Below, the shear strain between [110] and [001] is varied for HfMn4Al8 (I4/mmm) until its mean nearest-neighbour distance lies within 0.001 Å of 2.564 Å. The calculations were done in MACE 0.3.16 with MACE-MPA-0. Calculations are available only at the following settings: 0, +0.75, +1.5 and +2.25 %.

The search begins with a run at 0 %. The result is 2.570 Å.

The first run was made at an extreme setting, and the result was above the target. Only one side of the range is left to try. With +0.75 % the value is 2.565 Å. This meets the target within the tolerance. In total the search took two runs.